Searching among crystals that contain aluminium for a chosen formation energy

The task is to find, among 15 crystals that contain aluminium, one with a formation energy of −2.877 eV/atom, give or take 0.040 eV/atom. Candidates are calculated one by one with PBE in VASP.

For each candidate, the volume per atom has already been calculated. Those values are as follows.

| candidate | structure | volume per atom (Å³) |
|---|---|---|
| TiAl2Mo | P3m1 | 16.2 |
| AlGa2Sb2N | I-4m2 | 22.9 |
| Al2GaInP4 | Cm | 22.1 |
| Al3Ni2Ge | Fd-3m | 13.9 |
| HfAlFe | Amm2 | 15.5 |
| MnAl2Fe | P4/mmm | 12.4 |
| AlGa5Sb2As4 | P1 | 25.7 |
| Al3Ga2InN6 | P3m1 | 11.9 |
| Y2Sc4Al3GaIn2N12 | C2 | 11.6 |
| AlCuSeS | Cc | 20.4 |
| LuAl2Fe3 | P-62m | 15.2 |
| BaHfAl2O6 | R32 | 11.2 |
| TiNbAl2Ni4 | P4/mmm | 13.1 |
| Al2GaP3 | Cmcm | 20.2 |
| Ti2Al2RhRu3 | P4/mmm | 14.2 |

Looking at earlier results for crystals that contain aluminium, a larger volume per atom generally comes with a higher formation energy. This trend, limited to crystals that contain aluminium, shapes the search.

1. For LuAl2Fe3, the first crystal calculated, the formation energy is −0.285 eV/atom.
2. To bring the value down, the next choice has a smaller volume per atom: BaHfAl2O6, at 11.2 Å³, giving −2.855 eV/atom.

That settles it: this is the crystal that meets the target of −2.877 eV/atom.